Reaching a wanted minimum direct gap in HfO2 (P4_2/nmc) by adjusting the biaxial strain in the (001) plane

Using LDA in VASP, we search for the biaxial strain in the (001) plane at which the minimum direct gap of HfO2 (P4_2/nmc) equals 4.1 eV to within 0.1 eV. The only settings at which we can run the calculation are 0, +0.75, +1.5 and +2.25 %.

At 0 %, the first calculation gives a value of 4.6 eV. A value that is too high at an end of the range tells us which way to go, since settings exist on one side only. The next step is +1.5 %, and this run gives 4.3 eV. If we draw a straight line through the last two results, it meets the target at roughly +2.50 %. We therefore run at +2.25 %, the closest setting available, and obtain 4.1 eV. The result therefore lies close enough to the target of 4.1 eV, and we stop after three runs.